Question: at which pressure does the lattice parameter a of In2Ag3Au (P-6m2) reach 4.6618 Å, within 0.0050 Å? I answer it with PET-OMAD-S calculations in UPET. Runs are possible at 0, 2, 4 and 8 GPa only, so I have to work with those points.

First run at 8 GPa: 4.6150 Å. The value so far is too low. Since pressure usually shortens the lattice parameters, I moved to 4 GPa, which gives 4.6608 Å. The run at 4 GPa gives 4.6608 Å, which meets the target. I stop here after two runs.